Goal: find the pressure at which the lattice parameter a of SiGe (zinc blende) reaches 5.514 Å, within 0.004 Å. Calculations with PBEsol in GPAW answer this. The settings open to us are limited to 0, 1, 2, 3 and 4 GPa.

At 1 GPa the result is 5.535 Å.

Pressure usually shortens the lattice parameters. With the current value too high, that points to 3 GPa, which gives 5.495 Å.

Following a straight line through the last two runs, about 2.0 GPa should hit the target. At 2 GPa, the nearest setting available, the result is 5.514 Å.

Target reached within the tolerance after three runs, so no further runs are needed.